Which of 9 crystals that contain antimony has a density of 4.62 g/cm³, within 0.10 g/cm³? We calculate the density one candidate at a time with PBE in the unnamed plane-wave code. The mean atomic mass of each candidate is already known and listed below.

```
candidate          mean atomic mass (u)
Ge2Sb (I4/mmm)                     89.0
GeSb2 (P6/mmm)                    105.4
SbSe4 (Cmmm)                       87.5
SbSe5 (R3m)                        86.1
Sb2Br3 (R-3m)                      96.6
MoSb (P6_3/mmc)                   108.9
In3Sb2As (P6_3mc)                 110.5
In3Sb (Pmm2)                      116.6
Tl3MoSb2 (R-3m)                   158.8
```

Among crystals that contain antimony, previous calculations indicate that those with a higher mean atomic mass tend to have a higher density. The search uses this trend.

First, GeSb2 is calculated, yielding 6.77 g/cm³.

This is too high, so a crystal with a lower mean atomic mass follows: SbSe4, with 87.5 u. It gives 4.68 g/cm³.

This crystal meets the target of 4.62 g/cm³ within the tolerance, so the search stops here.